The aim of this search is to find which of 8 crystals of space group P-43m has a band gap of 1.71 eV, within 0.09 eV. The band gap is calculated with GLLB-SC in GPAW for one candidate at a time. Before these calculations, the structures were relaxed with a different method, r2SCAN. The table below lists the candidates together with their mean atomic mass, which is already known.

\begin{tabular}{lr}
\hline
candidate & mean atomic mass (u) \\
\hline
Mg3ZnS4 & 33.3 \\
Si3GeC4 & 25.6 \\
AlIn3As4 & 83.9 \\
Mg3ZnSe4 & 56.8 \\
Zn4TeSe3 & 78.3 \\
Mg3ZnTe4 & 81.1 \\
AlIn3P4 & 61.9 \\
Cd4TeS3 & 84.2 \\
\hline
\end{tabular}

Earlier results suggest a useful rule for crystals of space group P-43m: where the mean atomic mass is higher, the band gap is mostly smaller. The search followed this rule in choosing candidates.

1. The first candidate is Mg3ZnS4, and its band gap comes out as 5.19 eV.
2. With the result too high, Cd4TeS3 is chosen next for its higher mean atomic mass of 84.2 u. It gives 1.66 eV.

This crystal is therefore the one that was sought, found after two runs.